Tuning the density of FeNi3 (Cu3Au type) through the strain along [111] under uniaxial stress

The question addressed by these EAM calculations in LAMMPS is at which strain along [111] under uniaxial stress the density of FeNi3 (Cu3Au type) equals 9.195 g/cm³, within a tolerance of 0.005 g/cm³. Only the settings 0, +0.5, +1 and +1.5 % were available for the runs.

The search begins at +1 %, with a result of 9.226 g/cm³.
At this point the result is too high. It is known that stretching a crystal usually lowers its density. This points the search toward +1.5 %, where the value is 9.194 g/cm³.
Since this falls within the tolerance, the search is finished.
By interpolation between the results, a value of exactly 9.195 g/cm³ corresponds to about +1.484 %.